**Matching a target maximum zone-centre phonon frequency without LO shift within a set of crystals of space group P4/mmm that contain oxygen**

We search 12 crystals of space group P4/mmm that contain oxygen for one with a maximum zone-centre phonon frequency without LO shift of 648 cm⁻¹ within 20 cm⁻¹, calculating maximum zone-centre phonon frequency without LO shift with SevenNet-l3i5 in SevenNet 0.13.0 for one candidate at a time. Earlier calculations give the bulk modulus of each candidate:

```json
[
  {"candidate": "NaAgO", "bulk modulus (GPa)": 52.8},
  {"candidate": "Sr6SiGeO2", "bulk modulus (GPa)": 38.7},
  {"candidate": "LiInO", "bulk modulus (GPa)": 85.0},
  {"candidate": "Nd2Ti2SeO5", "bulk modulus (GPa)": 130.5},
  {"candidate": "SrCaFe2O6", "bulk modulus (GPa)": 122.3},
  {"candidate": "BaSrRu2O6", "bulk modulus (GPa)": 161.1},
  {"candidate": "Ca6SiSnO2", "bulk modulus (GPa)": 61.3},
  {"candidate": "LaGa2BiO6", "bulk modulus (GPa)": 182.9},
  {"candidate": "BaHf2SnO6", "bulk modulus (GPa)": 160.6},
  {"candidate": "Sr2CaTa3O9", "bulk modulus (GPa)": 191.1},
  {"candidate": "Ce3ZrO8", "bulk modulus (GPa)": 189.4},
  {"candidate": "NaSr2AuO4", "bulk modulus (GPa)": 72.2}
]
```

Among crystals of space group P4/mmm that contain oxygen, previous calculations indicate that those with a higher bulk modulus mostly have a higher maximum zone-centre phonon frequency without LO shift, which is used to select the next candidate.

For NaSr2AuO4, the first candidate, the calculated maximum zone-centre phonon frequency without LO shift is 595 cm⁻¹. The last value lies below the target. Moving to a higher bulk modulus, LiInO (85.0 GPa) is calculated, and 395 cm⁻¹ is obtained. The value for LiInO does not follow the expected dependence on bulk modulus. The search proceeds with the remaining candidates. Being below the target, this result points to a crystal with a higher bulk modulus. Ce3ZrO8, whose bulk modulus is 189.4 GPa, gives 592 cm⁻¹. The value falls short of the target. Sr2CaTa3O9, whose bulk modulus is higher at 191.1 GPa, is calculated next. It gives 645 cm⁻¹. The crystal therefore matches the target of 648 cm⁻¹ within tolerance, after four runs.